One of 10 crystals of space group Pmm2 that contain sulfur with a formation energy of −0.57 eV/atom, within a tolerance of 0.02 eV/atom, is sought. The candidates are calculated in turn with LDA, using CP2K.

For each candidate, the volume per atom has already been calculated. The values are given below.

| candidate | volume per atom (Å³) |
|---|---|
| ZnHgSeS | 23.105 |
| Cd2Sn2TeSe2S | 24.283 |
| HgPbSeS | 30.482 |
| MgZnSeS | 22.092 |
| Cd4Te2SeS | 29.559 |
| Cr4S3I4O | 22.937 |
| Mg2Cd2Te2SeS | 28.912 |
| MgMnSeS | 23.006 |
| Cd4TeS3 | 26.420 |
| ZnHgTeS | 25.754 |

Among crystals of space group Pmm2 that contain sulfur, earlier results indicate that the formation energy is mostly higher where the volume per atom is larger. The candidates are selected with this in mind.

For the first candidate, Cr4S3I4O, the calculation gives −0.87 eV/atom.

A crystal with a larger volume per atom is needed because the last value is too low. The choice falls on Cd4TeS3 (volume per atom 26.420 Å³), which gives −0.57 eV/atom.

The target of −0.57 eV/atom is met within the tolerance, and the search among the crystals ends here.